The volume per atom of Al2AsP (R3m) should reach 21.427 Å³, within 0.030 Å³. The biaxial strain in the (0001) plane needed for this is found by GFN1-xTB calculations in tblite 0.8.0. Calculations are available only at -1, -0.5, 0, +0.5 and +1 %.

The run at −1 % comes first and gives 21.143 Å³.

Because stretching a crystal usually gives it more volume, a value that is too low points to the next setting, 0 %. It gives 21.446 Å³.

This lies within the tolerance, and the search is complete.